The task is to find which of 13 crystals that contain titanium has a density of states near the Fermi level of 1.069 states/eV per atom, within 0.040 states/eV per atom. The density of states near the Fermi level is calculated with PBE in GPAW, one candidate at a time. What we know in advance is the mean atomic mass of each candidate, shown in the table below.

```
candidate,mean atomic mass (u)
TiNbAl6 (C2/m),37.83
TiAl2W (Pmmm),71.42
TiNbCo2 (Pmm2),64.66
TiNbFe4 (F-43m),60.69
TiCo3C (Pm-3m),47.34
TiAlCo4 (F-43m),51.76
TiAl2Ag (P4/mmm),52.43
Sr2TiCrO6 (P4/mmm),37.11
TiTa (WC type),114.41
TiB2 (P6/mmm),23.16
Ca2TiCrO6 (P4/mmm),27.60
Ti2InC (P6_3/mmc),55.64
TiNbCN (P-6m2),41.70
```

Among crystals that contain titanium, a higher mean atomic mass has mostly gone together with a higher density of states near the Fermi level in earlier results, and the search makes use of this.

Starting with TiAlCo4, we find a density of states near the Fermi level of 1.276 states/eV per atom. This is too high, so the next candidate should have a lower mean atomic mass: TiNbCN, with a mean atomic mass of 41.70 u. It gives 0.465 states/eV per atom. A straight line through the last two points meets the target at a mean atomic mass of about 49.19 u. The nearest candidate left, TiCo3C with 47.34 u, gives 1.185 states/eV per atom. At this point the search ends without a match. The results so far, together with the rule that guided the search, indicate that the crystal we want should have a mean atomic mass between 41.70 u and 47.34 u. None of the untried candidates falls in that range. The closest result came from TiCo3C, at 1.185 states/eV per atom.